The task is to pick, from 11 crystals of four elements, one with a minimum direct gap of 1.5 eV, allowing 0.2 eV either way. The minimum direct gap of each candidate is calculated with GLLB-SC in GPAW 26.7.0, one at a time. Keep in mind that a different method, PBEsol, was used to relax the crystal structures before these calculations were done. To guide the search, we can use the mean atomic mass of each candidate, which is already known and given in the table.

| candidate | mean atomic mass (u) |
|---|---|
| CdPb2SeS2 (P-3m1) | 112 |
| Hf2TiSiO8 (I-4m2) | 47 |
| ZrGePb2N4 (Cm) | 79 |
| CdGePbS4 (I-4) | 74 |
| Al2GaIn2P5 (Cm) | 51 |
| YSc2AlN4 (C2) | 33 |
| ZrPbSeO2 (P4/mmm) | 82 |
| Li4SiGeO6 (Cm) | 19 |
| BiSbTe2S (Pm) | 124 |
| Sr3ZrTi2O9 (P-3m1) | 40 |
| SnPb2TeSe2 (I4mm) | 136 |

For crystals of four elements, earlier results show that the mean atomic mass and the minimum direct gap mostly move in opposite directions, so that a higher mean atomic mass goes with a smaller minimum direct gap. We used this trend to pick the next candidate. Our first choice is ZrPbSeO2, with a calculated minimum direct gap of 1.9 eV. Since we are above the target, we look for a higher mean atomic mass. For CdPb2SeS2 it is 112 u, and the result is 1.4 eV. So this is the crystal that was sought, and the search ends at this point.